### A target exciton binding energy among elemental crystals

Which of 8 elemental crystals reaches an exciton binding energy of 1.96 eV, within 0.20 eV, is settled by calculation. With HSE06+BSE in VASP, the candidates are treated one at a time. The geometry of each crystal comes from an earlier relaxation with HSE06+D3, which is a different method from the one used here. The table below lists the energy of the first bright exciton of each candidate, as known from earlier calculations.

| candidate | first bright exciton (eV) |
|---|---|
| S (R-3) | 3.07 |
| Kr (hcp) | 6.64 |
| He (fcc) | 15.33 |
| S (P3_221) | 3.00 |
| Kr (bcc) | 6.61 |
| Ar (fcc) | 7.66 |
| Ne (fcc) | 10.68 |
| N (Immm) | 7.64 |

In earlier results for elemental crystals, the crystals whose energy of the first bright exciton is higher mostly have an exciton binding energy that is larger. This trend guides the choice.

First we calculate S (R-3), which gives 1.06 eV. To bring the value up, we move to a higher energy of the first bright exciton and take Kr (bcc), at 6.61 eV. The calculation gives 2.03 eV. With this, the crystal that matches the target of 1.96 eV has been found.